The question is at which strain along [0001] under uniaxial stress the minimum direct gap of CdS (wurtzite) reaches 0.976 eV, within 0.007 eV. I answered it with PBEsol+D3(BJ) calculations in GPAW 26.7.0. Structural relaxation was done separately, with r2SCAN, before any of these values were calculated. We can only run at 0, +1, +2 and +3 %, which means the closest match among those is the best we can report.

First run: +1 %, giving 0.998 eV. The value is above the target, but a single run doesn't show the direction. A second run at 0 % gives 1.032 eV.

Going by a straight line through the previous two points, the target should be near +1.6 %. At +2 %, the nearest setting on offer, the result is 0.961 eV. So the search ends without a match. The results for +1 % and +2 % bracket 0.976 eV, but both are outside the tolerance. The nearest is +2 % at 0.961 eV, and a linear interpolation suggests the target would be reached at about +1.6 %.